**Share of W replaced by Mo required for a target density in WO3 (P6/mmm)**

This record addresses the following question: at which share of W replaced by Mo does the density of WO3 (P6/mmm) reach 5.6 g/cm³, within 0.1 g/cm³? The answer is determined by calculations with PBEsol in the unnamed plane-wave code. Calculations are available only at the following settings: 0, 33.3, 66.7 and 100 %.

The search begins at 66.7 %, where the result is 4.8 g/cm³.

This is below the target. Since one run does not show which direction to take, a second run is made at 33.3 %, giving 5.6 g/cm³.

This value lies within the tolerance of the target, and the search stops after two runs.